Target: a transverse speed of sound of 3.370 km/s within 0.090 km/s. Candidates: 14 crystals that contain niobium. Calculations: MACE-MPA-0, MACE 0.3.16, one at a time.

Known in advance, the mean atomic mass of every candidate:

```
candidate,structure,mean atomic mass (u)
ScNbO4,P2_1,33.6
NbO,Pm-3m,54.5
TaNbC,P3m1,95.3
NbAu,P4/nmm,144.9
NbVC2,P4/mmm,42.0
CsNb2BiO7,P4/mmm,58.2
LuNbSi2O8,I-4m2,37.7
Nb2MoCN2,I4/mmm,53.6
Nb2P3,P-6m2,55.7
Ti7NbC4,R3m,39.7
NbSe,NiAs type,85.9
Nb3W5,Im-3m,149.7
NbSiC2,P-4m2,36.3
HfNbO4,Pmn2_1,55.9
```

The choice is guided by earlier results for crystals that contain niobium, in which those with a higher mean atomic mass mostly have a lower transverse speed of sound.

First candidate: HfNbO4, with a transverse speed of sound of 1.871 km/s. Since the last result is too low, the next candidate has a lower mean atomic mass: ScNbO4, at 33.6 u, giving 4.005 km/s. The last two results, joined by a straight line, place the target near a mean atomic mass of 40.2 u. Ti7NbC4, with 39.7 u, comes nearest and gives 3.416 km/s. This crystal is the one sought, and the search ends.